Which share of S replaced by Te gives HfSnS4 (P2/m) the density of states near the Fermi level I want

At which share of S replaced by Te does the density of states near the Fermi level of HfSnS4 (P2/m) reach 0.17 states/eV per atom, within 0.01 states/eV per atom? I answered this with r2SCAN+D3(BJ) calculations in GPAW 26.7.0. Runs are possible at 25, 50, 75 and 100 % and at no other settings.

Starting at 50 %, I get 0.22 states/eV per atom. The value is above the target. To see which direction lowers it, I ran 25 % next and got 0.17 states/eV per atom. This lies within the tolerance, which ends the search after two runs.